At what share of C replaced by Ge does the density of states near the Fermi level of Sc2C (CdI2 type) equal 0.94 states/eV per atom to within 0.01 states/eV per atom? This is determined by SG4 calculations in VASP. Crystal structures were relaxed beforehand with r2SCAN. Calculations are available only at the following settings: 0, 5.56, 11.11 and 25 %.

At 11.11 % the calculation yields 0.86 states/eV per atom. Too low. With one point the direction is undetermined, so the next run is at 0 %: 0.83 states/eV per atom. The last step went the wrong way, so the next run is at 25 %, on the other side. It gives 0.94 states/eV per atom. The tolerance is met, and no further runs are needed. The search took three runs.